### Crystals that contain manganese screened for a target mean nearest-neighbour distance

Here the question is which of 13 crystals that contain manganese reaches a mean nearest-neighbour distance of 2.19 Å within 0.03 Å, answered by calculating one candidate at a time with PBE in VASP.

Below, the candidates are listed together with their mean atomic mass, which is known beforehand.

```
candidate	structure	mean atomic mass (u)
Mn2Cd4Te3Se3	Pm	98.3
La2MnFeSn2	P-4m2	104.3
Mn2Fe3Ni5	P2/m	57.1
MnZnSn2O6	R3	45.4
MnCu3	Cu3Au type	61.4
MnNiP2	P-3m1	43.9
MnIrBi2O6	P4mm	76.1
MnIn2Co	P4/mmm	85.9
MnGeO3	R-3	35.1
MnCoNiS4	Imma	43.0
Sc2MnFeO6	R3	29.7
MnCdO2	R3m	49.8
Mn3CoNiPd	P4mm	64.8
```

Earlier results for crystals that contain manganese show that those with a higher mean atomic mass mostly have a larger mean nearest-neighbour distance. This trend guided the choice of candidates.

For Mn3CoNiPd, the first candidate, the result is 2.55 Å. As the value is above the target, MnCoNiS4 is chosen next for its lower mean atomic mass of 43.0 u, and it gives 2.21 Å. Hence this crystal is the one being looked for, and no further candidates need to be examined.